The aim was a volume per atom of 7.46 Å³ for SiO2 (rutile), to within 0.02 Å³, by adjusting the biaxial strain in the (001) plane. The calculations used BKS in LAMMPS. No settings other than -3, -2, -1 and 0 % can be used for the runs.

At 0 %, the calculation gives 7.62 Å³. At this point the result is too high. It is known that stretching a crystal usually gives it more volume, so the search moves to -1 %. This gives 7.52 Å³. Linearly, the target would be reached at about -1.6 %. The nearest setting available is -2 %, and it yields 7.42 Å³. Neither -2 % nor -1 % gives a result within the tolerance, although the target of 7.46 Å³ lies between their results and the two are neighbouring settings. The search therefore ends with no match. The better of the two is -2 %, at 7.42 Å³, and a straight line between the results would meet the target near -1.6 %.